For PdTe (NiAs type), the strain along [0001] under uniaxial stress giving a mean nearest-neighbour distance of 2.768 Å (within 0.002 Å) is determined by PBEsol calculations in Quantum ESPRESSO. Calculations are available only at -3.6, -2.4, -1.2 and 0 %.

Starting at 0 %, the result is 2.792 Å. The current value is too high, and stretching a crystal usually moves its atoms apart. The search therefore moves to -2.4 %, which yields 2.768 Å. This is within tolerance of the target, 2.768 Å, and the search ends after two runs.